### Finding the biaxial strain in the (001) plane that gives ZrHfCo4Si4 (C2/m) a target mean nearest-neighbour distance

Here we search for the biaxial strain in the (001) plane that brings the mean nearest-neighbour distance of ZrHfCo4Si4 (C2/m) to 2.3523 Å within 0.0020 Å, using PET-OMat-S in UPET 0.3.1. The available settings are -2.4, -1.6, -0.8 and 0 %, and no others can be used for a run.

We begin with 0 %, which gives 2.3650 Å. At this point the value is too high. Recall that stretching a crystal usually moves its atoms apart. Following this, we move to -1.6 %, which gives 2.3451 Å.

A linear estimate from the last two runs puts the target near -1.02 %. We run at -0.8 %, the closest available setting, and get 2.3569 Å. The settings -1.6 % and -0.8 % are neighbours, and 2.3523 Å lies between their results. Since neither is close enough, we report -0.8 % as the nearest, with 2.3569 Å. A straight line between the two results would give 2.3523 Å at about -1.11 %.